Adjusting pressure to reach a target band gap in MgTe (wurtzite)

For MgTe (wurtzite), the pressure is sought at which the band gap equals 3.709 eV to within 0.020 eV. The band gap is calculated with G0W0@PBE using VASP. Structural relaxation was carried out separately, with PBEsol, before the present calculations. No settings other than 0, 1, 2, 3 and 4 GPa could be computed in this series.

The series began at 3 GPa, with a result of 4.085 eV. As the value is too high and the direction is not yet known, a second point was calculated at 2 GPa. The result was 3.974 eV.

The last two results, joined by a straight line, indicate roughly -0.4 GPa. At 0 GPa, the closest setting, the result was 3.721 eV. The target is thus met within the tolerance, and the search concludes.